What pressure brings the density of MoPI (P-6m2) to 7.28 g/cm³, within 0.03 g/cm³? This was settled by calculations with PBE+D3(BJ), using GPAW. The settings at which runs are possible are limited to 0, 1.5, 3 and 6 GPa.

A value of 7.22 g/cm³ was obtained from the first run, at 1.5 GPa. It is known that pressure raises the density. With the current value too low, the search was therefore moved to 6 GPa, where 7.59 g/cm³ was found.

Since the target falls between the results at 1.5 GPa and at 6 GPa, 3 GPa was taken next, lying between them. It gave 7.36 g/cm³. The search ended without a suitable setting. The results for 1.5 GPa and 3 GPa, which are neighbours among the available settings, enclose the target of 7.28 g/cm³, yet both lie outside the tolerance. 1.5 GPa comes closest, at 7.22 g/cm³, and linear interpolation between the two gives about 2.1 GPa for the target.